At which biaxial strain in the (0001) plane does the minimum direct gap of Mo4Te7Se (P3m1) reach 0.589 eV, within 0.008 eV? We answer this with r2SCAN calculations in GPAW. Structure relaxation was done earlier, with rev-vdW-DF2. Runs are restricted to 0, +0.5, +1 and +1.5 %, and no other settings can be requested.

A first run at +1.5 % yields 0.536 eV. Since the first run already sat at the end of the range and fell short of the target, only settings on one side are left. Next is +1 %: 0.572 eV. The last step went the right way but not far enough, so the next run is at +0.5 %. It gives 0.612 eV. No setting reaches the target. +0.5 % and +1 % are neighbouring settings whose results bracket 0.589 eV, but neither lies within the tolerance. The closer one is +1 %, with 0.572 eV. A straight line between the two results reaches the target at about +0.79 %.